A search of crystals of space group Pm for a specified formation energy

Which of 10 crystals of space group Pm has a formation energy of −0.5240 eV/atom, within 0.0300 eV/atom? We calculated the formation energy with PBEsol in VASP, one candidate at a time.

The following table gives the known mean atomic mass of each candidate.

| candidate | mean atomic mass (u) |
|---|---|
| Hf2TiNiSi8 | 57 |
| Ni4Ru4Si5Ge3 | 62 |
| Hf2V2Si3Ge | 77 |
| Cd6Sn2TeSe7 | 100 |
| Au2P3TeI2 | 109 |
| MgZn3S4 | 44 |
| Al7Ga2InSb6As4 | 74 |
| Al3GaSb3P | 68 |
| YScAl4N6 | 27 |
| AlIn3As2P2 | 73 |

Earlier results for crystals of space group Pm show that those with a higher mean atomic mass mostly have a higher formation energy. This trend was used to guide the choice among the candidates.

We began with Cd6Sn2TeSe7, for which the formation energy is −0.4499 eV/atom.

Since the result is too high, Hf2V2Si3Ge, whose mean atomic mass is lower at 77 u, was calculated next, giving −0.5217 eV/atom.

The result lies within the tolerance, and this crystal is therefore the one sought.